The task is to find, among 12 iron-doped crystals, a crystal whose gap between filled and empty levels is 2.3 eV to within 0.1 eV. The gap between filled and empty levels is computed with HSE06 in the unnamed code, one crystal after another.

The table below lists the distance to the site's neighbours for each candidate, taken from earlier calculations.

| candidate | crystal structure | defect | mean distance to neighbours (Å) |
|---|---|---|---|
| Al2Ru | Fddd | Fe-doped, cell of 48 atoms | 2.6037 |
| In2S3 | R-3c | Fe-doped, cell of 40 atoms | 2.5069 |
| SiC | zinc blende | Fe-doped, cell of 54 atoms | 1.8898 |
| In2O3 | R-3c | Fe-doped, cell of 40 atoms | 2.0820 |
| B | R-3m | Fe-doped, cell of 48 atoms | 2.0405 |
| Ni2SiO4 | spinel | Fe-doped, cell of 28 atoms | 2.1021 |
| SiO2 | P3_221 | Fe-doped, cell of 27 atoms | 1.7510 |
| BaSc2Se4O12 | P-1 | Fe-doped, cell of 38 atoms | 1.7246 |
| Ta2O5 | Cmmm | Fe-doped, cell of 28 atoms | 1.8575 |
| Ga7SbAs3P3 | Imm2 | Fe-doped, cell of 28 atoms | 2.4259 |
| Ge | P6_3/mmc | Fe-doped, cell of 48 atoms | 2.3201 |
| Cu2ZnSnS4 | I-4 | Fe-doped, cell of 32 atoms | 2.3608 |

What we know from iron-doped crystals is that a larger distance to the site's neighbours tends to come with a smaller gap between filled and empty levels. The choice of candidates follows from this.

The first candidate is Fe-doped Al2Ru, and its gap between filled and empty levels comes out as 0.6 eV. The result is below target, so Fe-doped B, with a smaller distance to the site's neighbours of 2.0405 Å, is next. It gives 1.1 eV. With the value too low, the next choice is Fe-doped BaSc2Se4O12, which has a smaller distance to the site's neighbours of 1.7246 Å and gives 3.0 eV. The linear estimate through the last two points is a distance to the site's neighbours of about 1.8410 Å. We calculate Fe-doped Ta2O5, whose distance to the site's neighbours of 1.8575 Å is closest, and get 1.3 eV. Drawing a straight line through the last two results, we expect the target at a distance to the site's neighbours of roughly 1.7793 Å. We take Fe-doped SiO2 (1.7510 Å) and obtain 2.3 eV. This crystal matches the target of 2.3 eV, and the search ends after five runs.